# The band gap of crystals of space group Cm and the choice of a candidate

Calculations with revPBE+D3(BJ) in GPAW 26.7.0 are made for one candidate after another, to find which of 9 crystals of space group Cm has a band gap of 1.7 eV within 0.1 eV. The structures used were those relaxed previously with PBE, a separate method.

Known values of the mean atomic mass for the candidates are as follows.

\begin{tabular}{lr}
\hline
candidate & mean atomic mass (u) \\
\hline
ZnCdO2 & 52.4 \\
GaInN2 & 53.1 \\
GaAlN2 & 31.2 \\
AlGa4Sb2AsP2 & 68.6 \\
Al4GaBN6 & 22.7 \\
MgZnCd2O4 & 47.3 \\
AlGa4Sb2As2P & 73.0 \\
AlGa4Sb2P3 & 64.2 \\
Ga3AlN4 & 36.5 \\
\hline
\end{tabular}

Within crystals of space group Cm, earlier data show that crystals with a higher mean atomic mass mostly have a smaller band gap. This is used to direct the search.

The calculation for MgZnCd2O4, the first candidate, gives a band gap of 0.6 eV.

The result falls short of the target, so the search turns to a lower mean atomic mass. With GaAlN2, whose mean atomic mass is 31.2 u, the value is 2.8 eV.

A straight line through the last two results puts the target at a mean atomic mass of about 39.2 u. Of the candidates left, Ga3AlN4 comes nearest (36.5 u), and it gives 2.1 eV.

The search ends here without a match. On the results so far and the rule guiding the search, the sought crystal should have a mean atomic mass between 36.5 u and 47.3 u, but none of the untried candidates falls in that range. The nearest result was that of Ga3AlN4, at 2.1 eV.